Matching a wanted band gap within crystals that contain tin

There are 15 candidates, all crystals that contain tin. The goal is a band gap of 6.5 eV, with a tolerance of 0.2 eV. Calculations use GLLB-SC in GPAW, one crystal at a time. Before these calculations, each structure was relaxed with PBE+D3(BJ). For every candidate, the mean atomic mass is already known:

<table>
<tr><th>candidate</th><th>mean atomic mass (u)</th></tr>
<tr><td>HfSnSeS3 (P3m1)</td><td>78.7</td></tr>
<tr><td>Sn4SeS7 (P3m1)</td><td>64.9</td></tr>
<tr><td>ZrSnSe3S (P3m1)</td><td>79.8</td></tr>
<tr><td>Hf3SnS8 (P2/m)</td><td>75.9</td></tr>
<tr><td>HfSn2S6 (C2/m)</td><td>67.6</td></tr>
<tr><td>BaSnF4 (P4/nmm)</td><td>55.3</td></tr>
<tr><td>SnO (Cmc2_1)</td><td>67.4</td></tr>
<tr><td>ZrSnSe2S2 (P3m1)</td><td>72.0</td></tr>
<tr><td>ZrHfSn2S8 (P3m1)</td><td>63.6</td></tr>
<tr><td>TiSnF8 (Cmmm)</td><td>31.9</td></tr>
<tr><td>SnO2 (CdI2 type)</td><td>50.2</td></tr>
<tr><td>Sn3SeS5 (Cm)</td><td>66.2</td></tr>
<tr><td>HfSnSe4 (P-3m1)</td><td>102.2</td></tr>
<tr><td>HfSn3SeS7 (P3m1)</td><td>69.8</td></tr>
<tr><td>CaSnF4 (P4/nmm)</td><td>39.1</td></tr>
</table>

Among crystals that contain tin, a higher mean atomic mass mostly goes with a smaller band gap. Earlier results show this. The choice of candidate follows it. The search starts with ZrSnSe2S2. The result is 1.3 eV. This undershoots. The search turns to TiSnF8, whose mean atomic mass is lower at 31.9 u. The result is 6.6 eV. This crystal fits the requirement. No further candidates are needed.